We search among 8 crystals that contain silver for one with an elastic constant C13 of 60.15 GPa within 4.00 GPa, computing one candidate after the other with r2SCAN in the unnamed code.

The table below lists the formation energy for each candidate, taken from earlier calculations.

<table>
<tr><th>candidate</th><th>structure</th><th>formation energy (eV/atom)</th></tr>
<tr><td>AgRu3</td><td>P4/mmm</td><td>0.3798</td></tr>
<tr><td>LiInAg6O4</td><td>R-3m</td><td>-0.3873</td></tr>
<tr><td>NiCu2Ag</td><td>I4/mmm</td><td>0.1644</td></tr>
<tr><td>NaAgTe</td><td>P4/nmm</td><td>-0.6576</td></tr>
<tr><td>AlCuAgIr</td><td>P3m1</td><td>-0.1376</td></tr>
<tr><td>ThLaAg4</td><td>P6/mmm</td><td>-0.2078</td></tr>
<tr><td>Ag3Br2Cl</td><td>P-3m1</td><td>-0.5770</td></tr>
<tr><td>GaAgTe2</td><td>I-42d</td><td>-0.3407</td></tr>
</table>

For crystals that contain silver, earlier results link a higher formation energy mostly to a higher elastic constant C13. We pick candidates with this in mind.

The first candidate is NiCu2Ag, and its elastic constant C13 comes out as 143.95 GPa.

We need a lower formation energy and take Ag3Br2Cl, with -0.5770 eV/atom. It returns 42.11 GPa.

A linear estimate from the last two results suggests a formation energy of roughly -0.4457 eV/atom. The closest remaining candidate is LiInAg6O4 (-0.3873 eV/atom), which yields 66.56 GPa.

The results so far and the search rule put the formation energy of the wanted crystal between -0.5770 eV/atom and -0.3873 eV/atom. No untried candidate falls in that range, so the search ends without a match. The closest result belongs to LiInAg6O4, with 66.56 GPa.